For ZnCd3Pb2Se6 (P4/mmm), which pressure gives a volume per atom of 23.622 Å³, within 0.040 Å³? We answer this with calculations in UPET, using PET-OMAD-S. The choice of settings is limited to 0, 0.5, 1, 1.5 and 2 GPa, and no further values can be calculated.

Starting at 0 GPa, we obtain 23.836 Å³. So far the result is too high. Given that pressure lowers the volume per atom, the setting on the side indicated is 1 GPa, and it yields 23.452 Å³.

A linear estimate from the last two runs puts the target at roughly 0.56 GPa. We therefore run at 0.5 GPa, the closest available setting, and obtain 23.639 Å³. The result falls within the tolerance, so no further runs are needed. In all, three runs were made.